Our aim is an in-plane stress of 2.66 GPa for Ca5As3H (P6_3/mcm), within 0.30 GPa, by choosing the biaxial strain in the (0001) plane. We find the right setting through PBE calculations done with GPAW. For this question, results are available only for -2, -1, +1 and +2 %.

The first run, at −1 %, gives −1.39 GPa. The result is too low. Physics helps with the next choice here: more stretching needs more tensile stress. Following this, we move to +1 %, which gives 1.29 GPa. By a linear estimate through the last two runs, the target lies near +2.0 %. The run at +2 %, the nearest available setting, gives 2.47 GPa. This value is close enough to the target, so the search is finished.

For reference, here are all of these runs again, in the order in which they were made.

```
strain (%),in-plane stress (GPa)
-1,-1.39
1,1.29
2,2.47
```